**Matching a target shear modulus within a set of crystals of space group Amm2 that contain selenium**

The task is to identify which of 14 crystals of space group Amm2 that contain selenium has a shear modulus of 39 GPa, within 1 GPa. The shear modulus is calculated with PET-OMAD-S in UPET 0.3.1, one candidate at a time.

The table below lists the mean nearest-neighbour distance of the candidates, taken from earlier calculations.

```json
[
  {"candidate": "Mg4Te2SeS", "mean nearest-neighbour distance (Å)": 2.5788},
  {"candidate": "Mg3ZnTeSe2S", "mean nearest-neighbour distance (Å)": 2.5177},
  {"candidate": "Mg7HgTe2Se6", "mean nearest-neighbour distance (Å)": 2.6025},
  {"candidate": "Zn4TeSe2S", "mean nearest-neighbour distance (Å)": 2.4046},
  {"candidate": "TaCuSe3", "mean nearest-neighbour distance (Å)": 2.4561},
  {"candidate": "Cd7HgTe2Se6", "mean nearest-neighbour distance (Å)": 2.6574},
  {"candidate": "Na4Au2SeC", "mean nearest-neighbour distance (Å)": 2.4972},
  {"candidate": "Cd4SeS3", "mean nearest-neighbour distance (Å)": 2.5357},
  {"candidate": "Zn4Te2SeS", "mean nearest-neighbour distance (Å)": 2.4454},
  {"candidate": "Zn4Te3Se", "mean nearest-neighbour distance (Å)": 2.5389},
  {"candidate": "Cd4Te3Se", "mean nearest-neighbour distance (Å)": 2.7252},
  {"candidate": "Zn2CdHg5Se4S4", "mean nearest-neighbour distance (Å)": 2.4709},
  {"candidate": "Zn7HgTe2Se6", "mean nearest-neighbour distance (Å)": 2.4742},
  {"candidate": "Be7HgTe2Se6", "mean nearest-neighbour distance (Å)": 2.2673}
]
```

Among crystals of space group Amm2 that contain selenium, a larger mean nearest-neighbour distance has in earlier results mostly gone with a lower shear modulus, and the selection is guided accordingly.

The search begins with Mg3ZnTeSe2S, which gives 16 GPa. This is too low, so a crystal with a smaller mean nearest-neighbour distance is taken next. The choice is Zn4TeSe2S, with a mean nearest-neighbour distance of 2.4046 Å, and it gives 27 GPa. A linear estimate from the two latest results gives a mean nearest-neighbour distance of approximately 2.2812 Å. Of the candidates not yet calculated, Be7HgTe2Se6 lies nearest at 2.2673 Å, and it yields 39 GPa. Accordingly, this is the crystal sought, and the search is concluded.